# Finding a target band gap within crystals that contain sulfur

We search 12 crystals that contain sulfur for one with a band gap of 2.81 eV to within 0.08 eV. Candidates are calculated one after another using mBJ in VASP. The geometries were taken from a preceding relaxation with PBE. The table below lists the known mean atomic mass of every candidate.

| candidate | structure | mean atomic mass (u) |
|---|---|---|
| FeCu2GeS4 | I-42m | 48.0 |
| Mg2Hg3SeS4 | R3m | 85.8 |
| NaPS3 | C2/m | 30.0 |
| GeSnTeS | Cm | 87.8 |
| Cd4TeSe2S | Amm2 | 95.9 |
| Cd3TeSeS | Cm | 96.0 |
| InPS3 | Immm | 48.4 |
| Cd4Se3S | Cm | 89.8 |
| Zn2SO4 | P2/c | 32.4 |
| GaInS3 | R3c | 56.1 |
| Cd2SO4 | P2/c | 45.8 |
| Sc2PbS4 | Pnma | 60.8 |

For crystals that contain sulfur, earlier results indicate that the band gap is mostly smaller when the mean atomic mass is higher. The search makes use of this.

For Mg2Hg3SeS4, the first candidate, the band gap comes out as 1.35 eV. Since the result is too low, the next candidate should have a lower mean atomic mass. We choose Cd2SO4, with 45.8 u, and obtain 2.85 eV. This crystal matches the target of 2.81 eV within the tolerance and is the one that was looked for.